### Volume per atom of K3AuO (Pm-3m) and the pressure required for a given value

At what pressure does the volume per atom of K3AuO (Pm-3m) reach 25.5 Å³, within 0.2 Å³? Calculations with r2SCAN in GPAW are used to answer this. The available runs are limited to the settings 0, 1.5, 3 and 4.5 GPa.

Starting at 0 GPa, one obtains 28.4 Å³.

Given that pressure lowers the volume per atom, a value that is too high points towards 3 GPa. The run at that setting gives 25.5 Å³.

That result lies within the tolerance, and the search is complete.